## Finding the share of Sc replaced by In at which ScN (zinc blende) reaches a chosen band gap

Calculations with PBE+D2 in ABINIT are used to find out which share of Sc replaced by In brings the band gap of ScN (zinc blende) to 2.16 eV, to within 0.10 eV. For the relaxation of the crystal structures, PBE was used, a different method from the one behind these values. Only a fixed set of settings is available for the runs, namely 0, 25, 50, 75 and 100 %.

At 75 %, the first calculation gives 1.06 eV. The value is below the target. Since a single run does not show the direction, a second run at 100 % is needed, and it gives 0.00 eV. Following a straight line through the last two points, the target should be reached at about 49 %. At 50 %, the closest setting available, the result is 1.22 eV. A straight line through the last two runs reaches the target at about 11 %. The nearest setting available is 0 %, which gives 2.43 eV. The results at 0 % and 50 % are on either side of the target. The next run is therefore at 25 %, between them, and gives 2.17 eV. The result is within the tolerance, so the search is complete after five runs. Interpolation between the runs gives about 25.3 % as the setting for exactly 2.16 eV.